# Searching crystals of the NiAs type for a target volume per atom

The aim was to find, among 13 crystals of the NiAs type, a crystal with a volume per atom of 21.739 Å³ within 0.400 Å³. Calculations used MACE-MPA-0 in MACE 0.3.16, one candidate after another.

The table lists the mean atomic mass of each candidate, which was already known.

```
candidate  mean atomic mass (u)
TaC                       96.48
HfSe                     128.73
MoS                       64.00
BeSe                      43.99
TiCu                      55.71
NbPt                     143.99
PtSb                     158.42
MoAs                      85.44
TiS                       39.96
WSb                      152.80
NiSi                      43.39
CoCu                      61.24
VSe                       64.96
```

The choice of candidates followed a trend from earlier results for crystals of the NiAs type. In these, the mean atomic mass and the volume per atom mostly rise together.

The first candidate is MoS. Its volume per atom is 14.549 Å³.

To raise the result, we chose WSb, whose mean atomic mass is higher (152.80 u). This gives 21.533 Å³.

WSb meets the target with 21.533 Å³, after two runs.